**Finding the right thickness of a film with (001) faces for a chosen mean nearest-neighbour distance in ZrO2 (P4_2/mnm)**

We look for the thickness of a film with (001) faces that gives ZrO2 (P4_2/mnm) a mean nearest-neighbour distance of 2.050 Å, within 0.001 Å. Each run is a rigid-ion Morse calculation in LAMMPS. Runs were possible at a fixed set of settings only. These were 4.8, 6.5, 8.1 and 9.7 Å.

At 6.5 Å, the calculation gives 2.027 Å. That is too low. One run does not show which way to go, so we try 4.8 Å. It gives 2.021 Å. The value moved away from the target. The next run is at 8.1 Å, in the other direction. The result is 2.042 Å. The change helped but fell short. A run further along, at 9.7 Å, gives 2.049 Å. The value is within the tolerance. No further runs are needed.